The aim is to find which of 13 crystals of space group P3m1 has a volume per atom of 21.452 Å³ to within 0.600 Å³. Candidates are taken one at a time and calculated with r2SCAN+D3(BJ) in VASP 6.6.1.

The table below lists the mean atomic mass of each candidate, which is already known.

| candidate | mean atomic mass (u) |
|---|---|
| In4Se3S | 91 |
| HfTiTe2Se2 | 107 |
| HgCdSe2 | 118 |
| SrHg2SnO5 | 76 |
| AlH2N | 11 |
| W3SnTe4S4 | 109 |
| PbI2 | 154 |
| Ga2InAsN2 | 60 |
| TaWSeS3 | 90 |
| Ti4Se7S | 65 |
| TiPtSe3S | 85 |
| ZrSnSe2S2 | 72 |
| TaPt2Te3Se3 | 132 |

Earlier results suggest a useful rule for crystals of space group P3m1: those with a higher mean atomic mass mostly have a larger volume per atom. The search followed this rule. First we calculate ZrSnSe2S2 and obtain 24.323 Å³. To bring the value down, we take Ga2InAsN2, which has a lower mean atomic mass (60 u). This gives 16.180 Å³. A linear estimate from the last two results gives a mean atomic mass of about 68 u. The closest remaining candidate is Ti4Se7S, at 65 u. It gives 21.710 Å³. This crystal therefore meets the requirement, which completes the search after three runs.